### A target mean nearest-neighbour distance for ZnCdSn2O6 (R3): search over the biaxial strain in the (0001) plane

The biaxial strain in the (0001) plane is sought at which the mean nearest-neighbour distance of ZnCdSn2O6 (R3) reaches 2.0560 Å, within 0.0009 Å. This is answered by calculations with PET-OMAD-S in UPET 0.3.1. The runs are limited to -2.4, -1.6, -0.8 and 0 %.

At −1.6 %, a first value of 2.0495 Å is obtained. The present value is too low. The side to search is set by a known relation: stretching a crystal usually moves its atoms apart. Accordingly 0 % is used. It yields 2.0619 Å. The last two runs are joined by a straight line. It meets the target at about −0.76 %. At −0.8 %, the nearest setting, 2.0557 Å is found. This is within the tolerance, and the search ends.

For reference, the runs are tabulated below in the sequence in which they were performed.

```
strain (%),mean nearest-neighbour distance (Å)
-1.6,2.0495
0,2.0619
-0.8,2.0557
```